Calculations with PBEsol in GPAW determine at which pressure the maximum atomic spin moment of TaNb4VN6 (P4/mmm) reaches 0.70 μB, to within 0.01 μB. Only the settings 0, 2.5, 5 and 10 GPa can be computed.

The search starts at 10 GPa, which gives 0.60 μB. Starting from an end of the range gave a value that was too low. All remaining settings lie on one side, and 2.5 GPa is next. The result is 0.70 μB. The value falls within the tolerance, and no further runs are needed.